For ZnTe (zinc blende), which share of Te replaced by O gives a mean nearest-neighbour distance of 2.1093 Å, within 0.0300 Å? We answer this with calculations in GPAW, using PBEsol. A run may be requested at 0, 25, 75 and 100 %, but not at any other setting.

We begin at 25 %, which gives 2.2719 Å. The result exceeds the target, but it does not tell us which way to go. A second run at 0 % gives 2.6237 Å. The last step led away from the target, so we change direction and run at 100 %. The result is 1.9707 Å. A linear estimate from the last two runs puts the target at roughly 79 %. We therefore run at 75 %, the closest available setting, and obtain 2.0995 Å. That is close enough to the target to count, and the search ends here.